**The minimum direct gap as a selection criterion for crystals of space group Amm2**

The task is to find, among 10 crystals of space group Amm2, one with a minimum direct gap of 1.5 eV ± 0.1 eV. Candidates are calculated one after another with rev-vdW-DF2 in CP2K 2026.2.

The table below summarises the volume per atom for each candidate, taken from earlier calculations.

```json
[
  {"candidate": "RbNbO3", "volume per atom (Å³)": 13.997},
  {"candidate": "Al3GaSb4", "volume per atom (Å³)": 30.247},
  {"candidate": "Li5PS4Cl2", "volume per atom (Å³)": 18.499},
  {"candidate": "SrTiO3", "volume per atom (Å³)": 12.162},
  {"candidate": "HgAsI2N", "volume per atom (Å³)": 32.926},
  {"candidate": "Zr3HfO8", "volume per atom (Å³)": 11.221},
  {"candidate": "Zr3SnO8", "volume per atom (Å³)": 11.592},
  {"candidate": "Pb2SeS", "volume per atom (Å³)": 28.809},
  {"candidate": "HgPI2N", "volume per atom (Å³)": 32.416},
  {"candidate": "Sr3ZrHfTiO9", "volume per atom (Å³)": 13.515}
]
```

In earlier results for crystals of space group Amm2, those with a larger volume per atom mostly had a smaller minimum direct gap. This trend is used to decide which candidate to try next.

The first candidate is Al3GaSb4, with a minimum direct gap of 0.4 eV. The value is too low. We move to a smaller volume per atom and take Li5PS4Cl2 (18.499 Å³), which gives 2.6 eV. Since the value is too high, the next crystal should have a larger volume per atom. The choice is Pb2SeS, at 28.809 Å³, and it yields 0.9 eV. The search is concluded at this step. Given the rule that guided it and the values obtained, the volume per atom sought lies between 18.499 Å³ and 28.809 Å³. Among the candidates that have not been tried, there is none in this range. For comparison, the closest result was that of Pb2SeS, at 0.9 eV, after three runs in total.